Finding the share of Lu replaced by Y at which LuNiSb (half-Heusler) reaches a wanted Debye temperature

Using VASP with PBEsol, we search for the share of Lu replaced by Y at which the Debye temperature of LuNiSb (half-Heusler) equals 354.2 K, allowing 2.0 K. Runs can be performed at 0, 25, 50, 75 and 100 %, but not at any intermediate setting.

Starting at 50 %, we obtain 333.3 K. This is too low, and one run does not show which way to go, so we try 0 %, which gives 318.4 K.

The result went the wrong way, so the next run is at 75 %. It gives 342.3 K. We moved in the right direction but fell short, and try 100 % next. It gives 352.9 K. This lies within the tolerance, which completes the search.